### The mean nearest-neighbour distance of LuScTi2O6 (P-3m1) as a function of biaxial strain in the (10-10) plane, and where it meets the target

At what biaxial strain in the (10-10) plane does the mean nearest-neighbour distance of LuScTi2O6 (P-3m1) come to 2.036 Å, within 0.001 Å? Calculations with PBE in VASP will settle this. We should keep in mind that runs can only be made at the following settings: 0, +0.8, +1.6 and +2.4 %.

At 0 %, the starting point, the result is 2.034 Å. The value so far is too low. Since stretching a crystal usually moves its atoms apart, the next setting should lie on the side this indicates, and so we take +0.8 %, which gives 2.036 Å. That lies within the tolerance of the target, so the search ends here.